# Finding the pressure that gives TiTaNbC3 (P-3m1) a set volume per atom

At which pressure does the volume per atom of TiTaNbC3 (P-3m1) come to 10.888 Å³, within 0.010 Å³? We find out with SevenNet-0 in SevenNet. Only a fixed set of settings is available: 0, 2, 4 and 8 GPa.

We begin with 0 GPa. This gives 10.970 Å³. Our current result is too high. Because pressure lowers the volume per atom, we choose 2 GPa next. That run gives 10.892 Å³. This meets the target of 10.888 Å³. The search ends.